Among 11 crystals of four elements, we search for one whose effective electron mass is 0.995 mₑ within 0.020 mₑ. The candidates are calculated one by one with r2SCAN+rVV10, using VASP. We took the structures as relaxed with r2SCAN and did not relax them again. The table below gives the band gap for each candidate, taken from earlier calculations.

| candidate | structure | band gap (eV) |
|---|---|---|
| Ba2ZrPbO6 | Fm-3m | 2.66 |
| Zn3Cd3Te5Se | P3m1 | 0.72 |
| ScTaN2O | Cmmm | 1.84 |
| Li4SeSO8 | P-1 | 5.21 |
| LaAl2BiO6 | P4/mmm | 3.44 |
| HfSi2GeO8 | P3m1 | 4.64 |
| HfSiGe2O8 | Pm | 2.52 |
| MgZnSeS | P3m1 | 2.33 |
| K2CaSiO4 | I-42m | 3.86 |
| Ba3ZrTi2O9 | Pmm2 | 2.54 |
| Sr3ZrSn2O9 | Cmmm | 3.37 |

Among crystals of four elements, a larger band gap mostly goes with a larger effective electron mass, according to earlier results. This guided which candidate to try next.

1. The first candidate is Zn3Cd3Te5Se, and its effective electron mass comes out as 0.123 mₑ.
2. The result is below the target. We therefore pick HfSi2GeO8, whose band gap is larger at 4.64 eV, and obtain 0.662 mₑ.
3. To bring the value up, we take Li4SeSO8, which has a larger band gap (5.21 eV). This gives 0.999 mₑ.

Since this crystal meets the target, we stop here.